Goal: a minimum direct gap of 0.46 eV, with a tolerance of 0.10 eV. Candidates: 10 crystals of four elements. Method: PBEsol in Quantum ESPRESSO 7.5, one crystal per run.

For each candidate, earlier calculations have already given the formation energy:

| candidate | structure | formation energy (eV/atom) |
|---|---|---|
| AlGaInN3 | C2/m | -0.37 |
| Si2GeSnO8 | Immm | -2.18 |
| CsAgPb2I6 | P4/mmm | -0.62 |
| KLaHf2O6 | Amm2 | -3.36 |
| Al3BAs2P2 | Pm | -0.29 |
| CsRbTiF6 | P3m1 | -3.30 |
| LaYSc2O6 | P-3m1 | -3.57 |
| Hf4Zn3SnO12 | Im-3 | -2.65 |
| BaZrAl2O6 | P4/mmm | -2.97 |
| Mg3Zn4CdO8 | Pm | -1.84 |

In earlier results on crystals of four elements, formation energies and minimum direct gaps mostly move in opposite directions: a higher formation energy, a smaller minimum direct gap. That guides the choice.

LaYSc2O6 comes first, with a minimum direct gap of 3.26 eV. Above target, so CsAgPb2I6 is chosen for its higher formation energy of -0.62 eV/atom. It yields 0.82 eV. The last result is above the target, so the search moves to a higher formation energy. Al3BAs2P2, with -0.29 eV/atom, gives 0.48 eV. Al3BAs2P2 meets the target with 0.48 eV, after three runs.